The question here is the pressure at which the minimum direct gap of GaCuO2 (R-3m) comes to 2.22 eV, within 0.03 eV. It is answered by calculations with LDA in SIESTA 5.4.2. Before these calculations, the structures were relaxed with PBEsol. Calculations can be done at 0, 5, 10, 15 and 20 GPa and at no other setting.

The search begins at 5 GPa, with a result of 1.83 eV. This is too low, and one run does not show which way to go, so a second run is made at 15 GPa. It gives 2.09 eV. A straight line through the last two runs reaches the target at about 20.0 GPa. The nearest setting available is 20 GPa, which gives 2.21 eV. This is within the tolerance, and the search ends.